**The biaxial strain in its plane at which CoTe2 (single layer) reaches the target mean nearest-neighbour distance**

This search looks for the biaxial strain in its plane at which the mean nearest-neighbour distance of CoTe2 (single layer) equals 2.5641 Å, with a tolerance of 0.0009 Å. The calculations are done with PBE in VASP 6.6.1. The accessible settings are limited to -1, 0, +1 and +2 %.

A first calculation at 0 % yields 2.5520 Å. The current result is too low, and stretching a crystal usually moves its atoms apart. This points to +1 % as the next setting. The run there gives 2.5584 Å.

By a linear estimate from the two most recent runs, the target lies at about +1.9 %. At +2 %, the nearest available setting, the result is 2.5636 Å. With the target at 2.5641 Å, the result falls within the tolerance. The search therefore stops.